## On the biaxial strain in the (001) plane required for a given density of VMn (CsCl type)

The aim was a density of 7.69 g/cm³ for VMn (CsCl type), to within 0.02 g/cm³, by adjusting the biaxial strain in the (001) plane. The calculations used PBE in GPAW 26.7.0. Runs are possible at -3, -2, -1 and 0 % and at no other settings.

At 0 %, the calculation gives 7.37 g/cm³. Because stretching a crystal usually lowers its density, and the current value is too low, the appropriate next step is -2 %. The run there gives 7.59 g/cm³. Drawing a straight line through the two most recent points puts the target near -2.9 %, so the next run is at -3 %, the closest setting available, and it yields 7.70 g/cm³. That is close enough to the target of 7.69 g/cm³, and the search concludes after three runs.